The question was at which biaxial strain in the (001) plane the phonon-limited electron mobility at 300 K normal to the strained plane of AlGa2N3 (I-4m2) reached 1261.63 cm²/(V s), within 4.00 cm²/(V s). We answered it with PBEsol calculations in Quantum ESPRESSO 7.5. For the mobility, the bands were fitted to HSE06 in VASP, and the electron–phonon couplings come from a GGA in Quantum ESPRESSO. The answer had to come from runs at -1, -0.5, 0, +0.5 and +1 %. Those were the only settings allowed.

The search began at 0 %, which gave 1220.23 cm²/(V s). The value lay below the target. One run could not tell us which way to move. At +0.5 %, we got 1260.82 cm²/(V s). This was within the tolerance. The search stopped.